The question addressed was at which biaxial strain in the (001) plane the c-axis product of resistivity and mean free path of Ti2Ag (I4/mmm) attains 10.64 ×10⁻¹⁶ Ω m², within 0.10 ×10⁻¹⁶ Ω m². It was answered by r2SCAN calculations performed with the unnamed plane-wave code. Calculations can be performed only at the following settings: -1.5, 0, +1.5 and +3 %.

The first run, at 0 %, gave 10.85 ×10⁻¹⁶ Ω m².

With the value above the target and only one run available, a second point was required. At -1.5 %, 10.61 ×10⁻¹⁶ Ω m² was obtained.

This lies within the tolerance, and the search is ended.